Our goal is a crystal with an elastic constant C44 of 33.7 GPa, within 5.0 GPa, among 12 crystals of space group R-3m. With SevenNet-l3i5 in SevenNet, we calculate one candidate at a time until we find one. Earlier calculations already give the volume per atom for each candidate, as listed in the following table.

```
candidate    volume per atom (Å³)
Cs4NbTlBr12                41.156
Cd2AuPtGe2                 21.899
Ca4ZnO5                    13.280
Ta5Al2C3                   13.858
Li4Mg2SnPb                 19.181
Nb2BC                      11.934
Mn2HgIr4Ge                 14.797
GaAgO2                     12.553
Zr2Hf2TiO10                10.800
GeSnN2                     12.917
AlInTe2                    29.332
GeSb2Te2Se2                27.892
```

We can guide the search with a trend seen in earlier results for crystals of space group R-3m: where the volume per atom is larger, the elastic constant C44 is mostly lower. We start with GeSb2Te2Se2, whose elastic constant C44 comes out as 12.3 GPa. That falls short of the target, so we move to Cd2AuPtGe2, which has a smaller volume per atom of 21.899 Å³. The calculation gives 7.4 GPa. The result for Cd2AuPtGe2 moved away from the target, against the rule of thumb, so the volume per atom is not all that counts. We continue the search. Because the value is below the target, we look for a smaller volume per atom and take Li4Mg2SnPb (19.181 Å³). Its result is 9.7 GPa. Since we are below the target, the next candidate should have a smaller volume per atom. We choose Mn2HgIr4Ge, whose volume per atom is 14.797 Å³, and get 34.2 GPa. With this result the search is over, because this crystal is the one being sought.